Here the volume per atom of Ge (P6_3/mmc) should come out at 22.64 Å³, within 0.02 Å³. The unknown is the strain along [11-20] under uniaxial stress. We search for it with Tersoff runs in LAMMPS. Runs are only possible at 0, +0.8, +1.6 and +2.4 %.

To begin, we take +2.4 %. This yields 22.98 Å³. The result so far is too high. Physics gives a guide here: stretching a crystal usually gives it more volume. Following it, we choose +0.8 % and obtain 22.75 Å³.

From the last two runs, a linear estimate gives roughly +0.03 %. The closest setting we can use is 0 %. There the value is 22.63 Å³. This meets the target of 22.64 Å³. We stop here.

Here are all the runs from this section, listed in the order they were made.

```
strain (%),volume per atom (Å³)
2.4,22.98
0.8,22.75
0,22.63
```